The aim is an electron affinity of 4.24 eV (tolerance 0.02 eV) for MoSe2 (single layer), to be reached by varying the share of Se replaced by S. Calculations use r2SCAN+rVV10 in VASP. These calculations start from structures relaxed with PBE. Runs can be carried out only at 0, 33.3, 66.7 and 100 %, with no intermediate settings.

We start at 33.3 % and obtain 4.11 eV. This is too low, and one run does not show which direction raises it. A second run at 0 % gives 4.02 eV.

From a straight line through the last two runs, the target lies near 81 %. Running at the nearest setting, 66.7 %, yields 4.23 eV. No further adjustment is required, as this result meets the tolerance.